### The share of V replaced by Nb that gives V3Ni (Pm-3n) a chosen shear modulus

The question here is at which share of V replaced by Nb the shear modulus of V3Ni (Pm-3n) reaches 96.13 GPa, within 1.00 GPa. It is answered with PBEsol calculations in the unnamed plane-wave code. Calculations for this entry are available only at 0, 16.7, 66.7, 83.3 and 100 %.

The search begins at 0 %, where the result is 103.78 GPa. Too high at the extreme setting, so the next run moves inward. At 16.7 % the result is 96.41 GPa. The value is close enough to the target of 96.13 GPa, which ends the search after two runs.